Finding the strain along [1-100] under uniaxial stress that gives Ga2InSbAs2 (P3m1) a chosen density

The question is which strain along [1-100] under uniaxial stress brings the density of Ga2InSbAs2 (P3m1) to 5.49 g/cm³, within 0.01 g/cm³. Calculations with PBEsol in VASP answer it. The available settings are -2.4, -1.2, 0, +1.2 and +2.4 %. No others can be run.

The search starts at -2.4 %. The result is 5.54 g/cm³.

The value so far is too high. It is known that stretching a crystal usually lowers its density. This points to 0 %. The run there gave 5.49 g/cm³. The target is met at 0 %, with 5.49 g/cm³. In total, two runs were needed.